Among 10 crystals of space group Cmmm, we want one whose volume per atom comes to 19.5 Å³, within 1.0 Å³. The calculations use PBE in the unnamed code, one candidate at a time.

The mean atomic mass is already known for every candidate. Here it is:

```
candidate	mean atomic mass (u)
SnTe2	124.64
SrTiO3	36.70
PdW2Si5	76.82
Be7S	11.89
FeBiO4	54.80
Si3Ge	39.22
Ge	72.63
Ti3SnO8	32.53
Si3GeO8	23.74
K4Br3	56.59
```

Earlier results for crystals of space group Cmmm show that those with a higher mean atomic mass mostly have a larger volume per atom. We use this to guide our choice.

The first candidate is SnTe2, which gives 35.3 Å³. Since the result is too high, the next candidate should have a lower mean atomic mass. We take PdW2Si5 (76.82 u) and get 22.3 Å³. The linear estimate from the last two results is a mean atomic mass of about 66.52 u. Among those left, Ge is nearest at 72.63 u, and its result is 19.4 Å³. So this is the crystal we were looking for, and the search stops here after three runs.